## Searching crystals of three elements for a target band gap

Which of 14 crystals of three elements reaches a band gap of 5.2 eV, within 0.2 eV? We answer this with HSE06 in Quantum ESPRESSO 7.5, calculating one candidate at a time. We take the crystal structures from relaxations carried out with r2SCAN+D3(BJ). The table below lists the mean atomic mass of each candidate, which is already known.

\begin{tabular}{lrr}
\hline
candidate & structure & mean atomic mass (u) \\
\hline
ZrHfS4 & P1 & 66.33 \\
AlPO4 & I-42m & 20.33 \\
ScHO2 & Cmc2\_1 & 19.49 \\
BeBrCl & Ima2 & 41.46 \\
ZrHfS4 & C2/m & 66.33 \\
Be2Br3Cl & Cm & 48.86 \\
AlPS4 & I222 & 31.03 \\
ZrNCl & R-3m & 46.89 \\
Be2BrCl3 & Cm & 34.05 \\
ScAlCl6 & R3 & 35.58 \\
ZrHfS4 & P-1 & 66.33 \\
ZrTiCl8 & P2 & 42.27 \\
ZnPS3 & C2/m & 38.51 \\
ZrHfBr8 & P2 & 90.89 \\
\hline
\end{tabular}

For crystals of three elements, earlier results link a higher mean atomic mass to a smaller band gap in most cases, and the choice of the next candidate follows this trend.

AlPO4 comes first and gives a band gap of 6.8 eV. Since the value is too high, we move to a higher mean atomic mass and calculate ScAlCl6 (35.58 u), which yields 5.3 eV. This is the crystal the search looks for, so the search stops.